**Finding a target band gap among crystals with the half-Heusler structure**

Goal: which of 11 crystals with the half-Heusler structure has a band gap of 3.67 eV, within 0.20 eV? Band gap calculated one candidate at a time, with G0W0@PBE in ABINIT 10.8.3. Before these runs, all structures were relaxed with PBEsol. Mean atomic mass for all candidates, known beforehand:

| candidate | mean atomic mass (u) |
|---|---|
| BaHF | 52.4 |
| LiZnP | 34.4 |
| MgHF | 14.8 |
| SrHF | 35.9 |
| CsKS | 68.0 |
| LaOF | 58.0 |
| NbCoSn | 90.2 |
| TiPtSi | 90.3 |
| LiCuS | 34.2 |
| CaHF | 20.0 |
| RbKTe | 84.1 |

For crystals with the half-Heusler structure, a higher mean atomic mass mostly goes with a smaller band gap. That is from earlier results. We use it to pick the next candidate. Started with SrHF. Got 7.50 eV. Over target, so higher mean atomic mass next. Candidate CsKS, mean atomic mass 68.0 u. Result: 3.55 eV. This crystal is the one we wanted. Search done after two runs.